A target band gap among films with (001) faces

The workflow calculates the band gap of 9 films with (001) faces, one at a time. It stops when a result lies within 0.20 eV of 2.84 eV. The calculations use r2SCAN+rVV10 in VASP 6.6.1.

Each candidate has a mean nearest-neighbour distance from earlier calculations. These values are collected in the following table.

| candidate | crystal structure | film | mean nearest-neighbour distance (Å) |
|---|---|---|---|
| AlN(001) | rock salt | 18.2 Å | 2.0097 |
| YSb(001) | rock salt | 9.2 Å | 3.0469 |
| MgZnO2(001) | – | 8 Å, Zn at the surface | 2.0976 |
| In(001) | bcc | 11.2 Å | 3.1896 |
| MgO(001) | – | 8 Å, Mg at the surface | 2.0865 |
| ReW2(001) | Fmmm | 19.9 Å | 2.6721 |
| W2MoSi6(001) | C222 | 19.8 Å | 2.5179 |
| MgNiO2(001) | – | 8 Å, Ni at the surface | 2.0569 |
| AgW2(001) | Fmmm | 13.9 Å | 2.6965 |

The choice of candidates is guided by earlier results for films with (001) faces. In these, the band gap is mostly smaller when the mean nearest-neighbour distance is larger.

The first calculation is for MgO(001). The band gap is 4.18 eV. This result is too high. The next candidate therefore has a larger mean nearest-neighbour distance. It is ReW2(001), with a mean nearest-neighbour distance of 2.6721 Å. Its result is 0.00 eV. The result lies below the target. The search moves to a smaller mean nearest-neighbour distance. The next candidate is MgZnO2(001), with 2.0976 Å. It yields 1.90 eV. The search ends without a match. The results so far and the search rule place the wanted mean nearest-neighbour distance between 2.0865 Å and 2.0976 Å. None of the untried candidates has a value in that range. The closest result was for MgZnO2(001), with 1.90 eV.